**Screening of crystals of four elements for formation energy**

Among 13 crystals of four elements, a crystal with a formation energy of -1.115 eV/atom within 0.080 eV/atom is sought. The formation energy is obtained for one candidate after another from PBEsol calculations in VASP.

For each candidate, the volume per atom is already known from previous calculations and is listed below.

| candidate | structure | volume per atom (Å³) |
|---|---|---|
| ZrSnPb2O6 | I4/m | 13.701 |
| Sc2GaInN4 | R-3m | 11.095 |
| Y2AlGaN4 | Cm | 14.342 |
| NaZr2GaO6 | P4/mmm | 13.580 |
| ZrMnIn2Te4 | I-42m | 29.477 |
| NaSr2TaS6 | Fm-3m | 23.463 |
| TiTaNb2O8 | Pmmm | 11.412 |
| TaAlSe2O2 | Cmmm | 15.326 |
| Al5Ga3As4P4 | Cm | 22.036 |
| TaCo3Ir3Mo | Amm2 | 13.087 |
| GaAuTeS | Aem2 | 24.981 |
| La2Zn2CoNi7 | P-6m2 | 14.247 |
| YAl4GaN6 | Cm | 11.697 |

The selection relies on a trend seen in earlier results for crystals of four elements: those with a larger volume per atom mostly have a higher formation energy.

The initial candidate is ZrMnIn2Te4, which gives -0.270 eV/atom. With the result too high, a candidate with a smaller volume per atom is selected, namely NaSr2TaS6 at 23.463 Å³. It yields -1.089 eV/atom. The search is therefore complete, with this crystal as the result after two runs.